The question is which biaxial strain in its plane gives W2MoSe3S3 (single layer) a mean nearest-neighbour distance of 2.4666 Å, to within 0.0020 Å, and it is answered by Stillinger-Weber calculations in LAMMPS. Calculations are available only at 0, +1, +2 and +3 %, so the answer has to be chosen from among these settings.

The first run, at 0 %, gives 2.4286 Å. The result up to now is too low. It is known that stretching a crystal usually moves its atoms apart, so the setting should be changed in that sense, and we therefore try +2 %, obtaining 2.4541 Å. The linear estimate from the last two runs is about +3.0 %, so the next run is at the nearest available setting, +3 %. It gives 2.4667 Å. Since this lies within the tolerance of the target value, we stop here, having made three runs in total.